# Screening silicon-doped crystals that contain oxygen by maximum gap near the Fermi level

The search covers 13 silicon-doped crystals that contain oxygen and seeks a maximum gap near the Fermi level of 3.4 eV, within 0.2 eV. Each step is one PBE calculation in VASP 6.6.1. From earlier calculations, the candidates have the following distances to the site's neighbours:

```
candidate  crystal structure                                                             defect  mean distance to neighbours (Å)
AlGaAg2O4              P-3m1                                         Si-doped, cell of 32 atoms                             1.86
Li3PO4                Pmn2_1                                         Si-doped, cell of 32 atoms                             1.64
HfO2                P4_2/nmc  Si-doped, −3% biaxial strain in the (001) plane, cell of 24 atoms                             1.70
Ba2TaBiO6                R-3                                         Si-doped, cell of 40 atoms                             2.36
In2O3                   R-3c                                         Si-doped, cell of 30 atoms                             1.89
CaBi2O4                 Imma                                         Si-doped, cell of 28 atoms                             1.70
ZrCdB2O6                 R-3                                         Si-doped, cell of 40 atoms                             1.65
ScAlGa2O6                 R3                                         Si-doped, cell of 40 atoms                             1.84
Ba2TaAlO6             P4/mmm                                         Si-doped, cell of 40 atoms                             1.88
TaAlO4                I4_1md                                         Si-doped, cell of 36 atoms                             1.85
ScGaO3                   R3c                                         Si-doped, cell of 40 atoms                             1.85
TaInO4                  Cmmm  Si-doped, +2% biaxial strain in the (100) plane, cell of 24 atoms                             1.93
ScAlO3                   R3c                                         Si-doped, cell of 40 atoms                             1.83
```

The choice uses a trend from earlier results for silicon-doped crystals that contain oxygen: where the distance to the site's neighbours is larger, the maximum gap near the Fermi level is mostly smaller. The first candidate is Si-doped ScAlO3. Its maximum gap near the Fermi level comes out as 4.7 eV. Too high, so next a crystal with a larger distance to the site's neighbours: Si-doped TaInO4, at 1.93 Å. It gives 2.1 eV. Linear estimate from the last two results: distance to the site's neighbours about 1.88 Å. The nearest remaining candidate, Si-doped Ba2TaAlO6 at 1.88 Å, gives 1.3 eV. Si-doped Ba2TaAlO6 does not follow the guide, as its result moved away from the target. So more than distance to the site's neighbours matters, and the search continues. Since the value is too low, the next candidate has a smaller distance to the site's neighbours: Si-doped ScAlGa2O6, with 1.84 Å. Result: 3.3 eV. This crystal meets the target 3.4 eV, and the search ends.